# Matching a desired band gap among crystals that contain zinc

The task is to pick out, among 12 crystals that contain zinc, one with a band gap of 4.8 eV, within 0.1 eV. Each candidate is calculated in turn with mBJ in VASP 6.6.1. The geometry of each crystal came from an earlier relaxation with PBE, a method other than the one used for the values here. Each candidate comes with a known mean atomic mass, collected in the table below.

```
candidate   structure  mean atomic mass (u)
Zn5Cd2SeS6        R3m                 58.79
HfZn2SnO6          R3                 52.40
MgZn5O6          P3m1                 37.27
Sr2ZnWO6       P2_1/c                 52.05
MgZn2Cd2S5        R3m                 54.02
ZnCd2SeS2        P3m1                 72.22
CdZnS2            R3m                 60.48
NaZnP2HO7         P-1                 21.94
ZnCd3Se4        P-43m                 89.81
Zn6CdO7          Imm2                 44.05
Zn2SeS           P3m1                 60.45
K2ZrZnO4        F-43m                 37.35
```

The choice is guided by a trend seen in earlier results for crystals that contain zinc: those with a higher mean atomic mass mostly have a smaller band gap.

To start with, Zn6CdO7 is calculated and gives 2.1 eV.

The value lies below the target. A lower mean atomic mass is needed, and NaZnP2HO7, with 21.94 u, gives 7.2 eV.

Drawing a straight line through the two latest results suggests a mean atomic mass of roughly 32.34 u. The nearest remaining candidate is MgZn5O6, at 37.27 u, which yields 2.8 eV.

After three runs, the search ends without a match. Judging by the results gathered so far and the rule that steered the search, the crystal we are looking for should have its mean atomic mass somewhere between 21.94 u and 37.27 u, yet none of the candidates still untried falls in that window. The nearest result came from MgZn5O6, at 2.8 eV.